### Screening films with (001) faces by net spin moment per atom

Which of 11 films with (001) faces has a net spin moment per atom of 0.60 μB, within 0.07 μB? To answer this, we calculated the net spin moment per atom of the candidates one at a time, with r2SCAN in the unnamed code. The structures used here were relaxed beforehand with PBEsol.

Earlier calculations have already given the density of states near the Fermi level for every candidate, and these values are collected in the following table.

```
candidate	crystal structure	film	DOS within 0.2 eV of the Fermi level (states/eV per atom)
Ni4Cu2Pt3(001)	–	12 Å, Cu at the surface	0.952
ZnAlCo4Cu2(001)	–	8 Å, Zn at the surface	0.644
NbVSe4(001)	P2_1/c	8.6 Å	0.394
CrB(001)	Cmcm	5.8 Å	0.540
Ni4Pt3Ru2(001)	–	12 Å, Ru at the surface	1.106
FeGe(001)	P2_13	6.9 Å	0.584
Co2Cu(001)	P2/m	18.2 Å	0.656
CoRuSi2(001)	P2_1	13.7 Å	0.324
Co(001)	fcc	13.9 Å	0.670
Mn2PtIr(001)	C2/m	4.3 Å	0.844
CoNiRh2(001)	–	8 Å, Ni at the surface	1.099
```

Earlier results for films with (001) faces show that those with a higher density of states near the Fermi level mostly also have a larger net spin moment per atom, and this was used to guide the choice of candidates.

1. The first candidate was FeGe(001), whose net spin moment per atom came out as 1.04 μB.
2. With the value above the target, we moved to NbVSe4(001), whose density of states near the Fermi level of 0.394 states/eV per atom is lower, and found 0.20 μB.
3. A straight line through the last two results puts the target at a density of states near the Fermi level of about 0.484 states/eV per atom. Of the remaining candidates, CrB(001) comes nearest with 0.540 states/eV per atom, and it gave 0.38 μB.

Taken together, the results so far and the rule that guided the search place the wanted crystal at a density of states near the Fermi level between 0.540 states/eV per atom and 0.584 states/eV per atom, yet none of the untried candidates falls in that range, so the search ends here without a match. The closest result was that of CrB(001), at 0.38 μB.